TaAlO4 (I4_1md): setting the minimum direct gap by biaxial strain in the (001) plane

At which biaxial strain in the (001) plane does TaAlO4 (I4_1md) reach a minimum direct gap of 2.799 eV, to within 0.010 eV? This is settled by PBE calculations run in VASP. Available settings for the runs: -1.5, 0, +1.5 and +3 %, and no others.

At 0 %, the first calculation returns 2.620 eV.

That is too low, and one run does not show which way to move, so a second run goes at +3 %. It gives 2.801 eV.

Close enough to 2.799 eV. Done after two runs.

By interpolation, the setting for exactly 2.799 eV is about +2.97 %.